**Crystals of space group P-3m1: finding a crystal by its mean nearest-neighbour distance**

We have 16 crystals of space group P-3m1. We want one whose mean nearest-neighbour distance is 3.081 Å, give or take 0.040 Å. Candidates are calculated one by one with rev-vdW-DF2 in Quantum ESPRESSO 7.5. The table below gives the known mean atomic mass of each candidate.

```json
[
  {"candidate": "CdGe2Cl6", "mean atomic mass (u)": 52.26},
  {"candidate": "Sc2GeSb2S7", "mean atomic mass (u)": 52.54},
  {"candidate": "PdReTe4", "mean atomic mass (u)": 133.84},
  {"candidate": "B2PN", "mean atomic mass (u)": 16.65},
  {"candidate": "HfSnS4", "mean atomic mass (u)": 70.91},
  {"candidate": "GeBi4Te7", "mean atomic mass (u)": 150.15},
  {"candidate": "CdGe2Br6", "mean atomic mass (u)": 81.90},
  {"candidate": "BiS", "mean atomic mass (u)": 120.52},
  {"candidate": "PtTeSe", "mean atomic mass (u)": 133.88},
  {"candidate": "In2TeSe", "mean atomic mass (u)": 109.05},
  {"candidate": "ZrHfS4", "mean atomic mass (u)": 66.33},
  {"candidate": "CdGe2I6", "mean atomic mass (u)": 113.23},
  {"candidate": "Ga2Ge2O5", "mean atomic mass (u)": 40.52},
  {"candidate": "Ga2Sn2Te5", "mean atomic mass (u)": 112.76},
  {"candidate": "Sc2Ge2O5", "mean atomic mass (u)": 35.02},
  {"candidate": "WTeSe", "mean atomic mass (u)": 130.14}
]
```

Among crystals of space group P-3m1, a higher mean atomic mass mostly goes with a larger mean nearest-neighbour distance. We use this to choose the next candidate. Our first choice is B2PN. The calculation gives 1.931 Å. The result is below the target. We move to PtTeSe, with a higher mean atomic mass of 133.88 u. Its result is 2.632 Å. Too low. The next candidate should have a higher mean atomic mass. We take GeBi4Te7 (150.15 u), which gives 3.082 Å. This is the crystal we were looking for.